The task is to find, among 15 crystals of space group Amm2 that contain phosphorus, the one with a minimum optical phonon frequency of 62 cm⁻¹ within 4 cm⁻¹. Calculations with PBEsol in VASP treat the candidates one by one.

Each candidate already has a calculated volume per atom from earlier work, listed here:

```
candidate	volume per atom (Å³)
Al4PN3	12.625
Al3InP4	21.595
AlIn3Sb2P2	28.365
In8As5P3	27.154
Al8As5P3	21.960
Al4P3N	17.509
Al4As3P	22.277
AlGa3P4	20.183
Al4AsP3	21.054
AlGa2InP4	21.450
GaIn3P4	24.020
B4PN3	7.288
Ga2In2SbP3	24.713
Al2B2AsP3	16.262
HfPN3	14.177
```

For crystals of space group Amm2 that contain phosphorus, earlier results link a larger volume per atom to a lower minimum optical phonon frequency in most cases. The choice of the next candidate follows this trend.

The search starts with HfPN3, whose minimum optical phonon frequency comes out at 73 cm⁻¹. The result exceeds the target. The search moves to a larger volume per atom and takes Al2B2AsP3 (16.262 Å³), which gives 97 cm⁻¹. With Al2B2AsP3, the result drifts away from the target, so the rule based on the volume per atom does not hold here. Since the value lies above the target, the search picks Al4AsP3, whose volume per atom of 21.054 Å³ is larger. It gives 82 cm⁻¹. By a linear estimate, the target corresponds to a volume per atom of about 27.443 Å³. Of the candidates left, In8As5P3 with 27.154 Å³ comes closest and returns 46 cm⁻¹. A straight line through the last two results reaches the target at a volume per atom near 24.443 Å³. Nearest among those left is Ga2In2SbP3 (24.713 Å³), with a result of 21 cm⁻¹. Against the rule of thumb, Ga2In2SbP3 lands further from the target. The volume per atom is not all that counts. Since the value lies below the target, the search picks AlGa2InP4, whose volume per atom of 21.450 Å³ is smaller. It gives 60 cm⁻¹. This crystal is the one the search looks for, so the search stops here.